Consider Ca3BN3 (P4/mmm). Calculations with PBEsol in GPAW 26.7.0 are used to find the biaxial strain in the (001) plane at which its maximum zone-centre phonon frequency without LO shift equals 1704 cm⁻¹, to within 1 cm⁻¹. We are restricted to the settings -3.6, -2.4, -1.2 and 0 %, and no other runs can be performed.

Starting at 0 %, we find 1696 cm⁻¹.

The value from the first run, made at an extreme setting, is too low. Because no setting lies further out on that side, the search must turn toward the others, and the next run, with −2.4 %, gives 1713 cm⁻¹.

If the last two results are joined by a straight line, the target falls at about −1.1 %. We calculate at −1.2 %, the available setting nearest to it, and get 1704 cm⁻¹.

The result lies within the tolerance, and the search for 1704 cm⁻¹ is complete after three runs.

The following table brings the runs together in the order in which they were made, so the steps of the exercise can be followed at a glance.

```
strain (%)  max. phonon at Γ, no LO shift (cm⁻¹)
0                                           1696
−2.4                                        1713
−1.2                                        1704
```